Tuning the density of Si3Ge3N8 (R3) by strain along [0001] under uniaxial stress

At what strain along [0001] under uniaxial stress is the density of Si3Ge3N8 (R3) equal to 4.654 g/cm³, within 0.009 g/cm³? PET-MAD-S 1.6 calculations in UPET give the answer. Runs are possible only at the following settings: -3, -1.5, 0, +1.5 and +3 %.

A run at 0 % yields 4.743 g/cm³. So far the result is too high. Because stretching a crystal usually lowers its density, the search moves to +1.5 %, which gives 4.701 g/cm³.

A straight line through the two latest runs points to about +3.2 %. The run at +3 %, closest to it, gives 4.658 g/cm³. Close enough to the target. Search finished after three runs.

For reference, the runs above are listed here in the order they were done.

```
strain (%)  density (g/cm³)
0                     4.743
1.5                   4.701
3                     4.658
```